### Picking a crystal with a set minimum direct gap from crystals of space group R3m

Among 10 crystals of space group R3m, which one reaches a minimum direct gap of 2.9 eV, within 0.1 eV? Candidates are calculated one by one with HSE03 in VASP. Structures came from an earlier relaxation with r2SCAN. Already known for every crystal is the mean atomic mass, given in the table below.

```
candidate   mean atomic mass (u)
Zn2SeS                     60.45
MgCdTe2                    97.98
AlGaIn2Sb4                101.67
Ga5As4P                    67.93
B5Sb2P3                    39.05
Ga5Sb2P3                   68.51
Cd2SeS                     83.96
Zn4CdSe2S3                 62.81
MgZnO2                     30.42
Be4CdSe2S3                 40.26
```

Earlier results for crystals of space group R3m show that those with a higher mean atomic mass mostly have a smaller minimum direct gap, which helps guide the choice. First up is MgCdTe2, which gives 1.9 eV. To bring the value up, Ga5Sb2P3 is next, as its mean atomic mass is lower (68.51 u). The result is 0.2 eV. That moved away from the target for Ga5Sb2P3, so the rule based on mean atomic mass clearly has limits. With the last result too low, MgZnO2 follows (mean atomic mass 30.42 u, which is lower), and it gives 2.9 eV. With that, the search is over, since this crystal meets the target within tolerance.